## WMoO6 (P4mm): pressure required for a target lattice parameter c

Calculations with SevenNet-0 in SevenNet serve to find the pressure at which the lattice parameter c of WMoO6 (P4mm) equals 3.9176 Å within 0.0030 Å. No settings other than 0, 1.5, 3 and 4.5 GPa were accessible to the calculations.

The search starts at 3 GPa, which gives 3.9347 Å. It is known that pressure usually shortens the lattice parameters. As the current value is too high, the next run uses 4.5 GPa and gives 3.9187 Å. This falls within the tolerance, which concludes the search.